This section describes a search among 11 crystals that contain oxygen for one whose shear modulus equals 42 GPa, within 1 GPa. Each candidate is calculated individually with rev-vdW-DF2 in VASP. Earlier calculations provide the volume per atom for every candidate, as summarised in the following table.

| candidate | volume per atom (Å³) |
|---|---|
| MgH2O2 (P-3m1) | 8.02 |
| Ag2C2SN2O (Pm) | 17.21 |
| Ge2O3 (Cmcm) | 11.73 |
| Zn3H4O5 (P-3m1) | 8.58 |
| Al2CdSnO6 (P-3m1) | 11.77 |
| GePbO2 (P4mm) | 16.51 |
| ZnO (wurtzite) | 12.14 |
| Bi2Te2O (C2/m) | 27.62 |
| MnH2O2 (P-3m1) | 8.84 |
| ZrSO (P3m1) | 17.10 |
| CdFeO2 (P4/mmm) | 11.75 |

In earlier results for crystals that contain oxygen, those with a larger volume per atom have mostly shown a lower shear modulus. The search makes use of this relation when selecting candidates.

For MnH2O2, the first crystal considered, the calculation gives 30 GPa.

Being below the target, this result points to a crystal with a smaller volume per atom. MgH2O2, whose volume per atom is 8.02 Å³, gives 42 GPa.

At 42 GPa, the value for MgH2O2 is sufficiently close to 42 GPa, completing the search after two runs.